Effective electron mass as a criterion for choosing among crystals of three elements

Calculations with PBE+D4 in CP2K 2026.2 are made, one candidate after another, to find which of 11 crystals of three elements reaches an effective electron mass of 0.09 mₑ within 0.02 mₑ. Previous calculations have established the minimum direct gap of all candidates. The values are collected in the table that follows.

| candidate | structure | minimum direct gap (eV) |
|---|---|---|
| In2SeS | P-3m1 | 0.494 |
| MgCdS2 | R-3m | 1.583 |
| ZnSiN2 | R3m | 0.917 |
| MgZn2O3 | I-4m2 | 1.362 |
| LiAlO2 | R-3m | 6.535 |
| NaLiC2 | Imm2 | 3.765 |
| Cu2AuI3 | P3m1 | 0.450 |
| AuBiCl4 | C2/m | 1.098 |
| LuPO4 | P6_222 | 5.474 |
| BaMgSe2 | R-3m | 1.970 |
| KBiO2 | R-3m | 1.707 |

Among crystals of three elements, a larger minimum direct gap has generally gone together with a larger effective electron mass in earlier results, and the search makes use of this.

The first candidate is LiAlO2, for which the effective electron mass comes out as 0.51 mₑ. As the result exceeds the target, the next candidate should have a smaller minimum direct gap. NaLiC2, with 3.765 eV, gives 1.19 mₑ. The outcome for NaLiC2 departs from what the minimum direct gap would suggest, moving away from the target. With this in mind, the search is continued. Since the value is too high, Cu2AuI3 is calculated next, its minimum direct gap (0.450 eV) being smaller. The result is 0.10 mₑ. Its value lies within the tolerance, and this crystal is accordingly the one that was sought. The search required three runs.